Here the question is which of 10 crystals of space group Immm reaches a density of states near the Fermi level of 0.12 states/eV per atom, within 0.01 states/eV per atom. We answer it by calculating one candidate after another with PBE in CP2K. For each candidate, earlier calculations already provide the mean nearest-neighbour distance. The following table summarises these values.

\begin{tabular}{lr}
\hline
candidate & mean nearest-neighbour distance (Å) \\
\hline
HfTaSi2 & 2.6374 \\
TiNbSi2 & 2.5872 \\
Ti3Mo2N5 & 2.1051 \\
Al6Co2Pt & 2.4614 \\
TiTaSi2 & 2.5766 \\
Li3NiC4 & 1.7476 \\
CoRu2Si6 & 2.3211 \\
ZrTaSi2 & 2.6454 \\
Ta2NbC3 & 2.2247 \\
CoNi2Si6 & 2.3258 \\
\hline
\end{tabular}

Earlier results indicate that, within crystals of space group Immm, the density of states near the Fermi level is mostly higher where the mean nearest-neighbour distance is larger. This trend guides the selection.

The first candidate is CoNi2Si6, and its density of states near the Fermi level is 0.16 states/eV per atom.

To bring the result down, the next candidate is CoRu2Si6, whose mean nearest-neighbour distance of 2.3211 Å is smaller. It gives 0.34 states/eV per atom.

Contrary to the rule of thumb, CoRu2Si6 takes the result further from the target. The mean nearest-neighbour distance evidently does not decide everything, and we continue. To bring the result down, the next candidate is Li3NiC4, whose mean nearest-neighbour distance of 1.7476 Å is smaller. It gives 0.13 states/eV per atom.

This meets the target of 0.12 states/eV per atom, so this crystal is the one sought.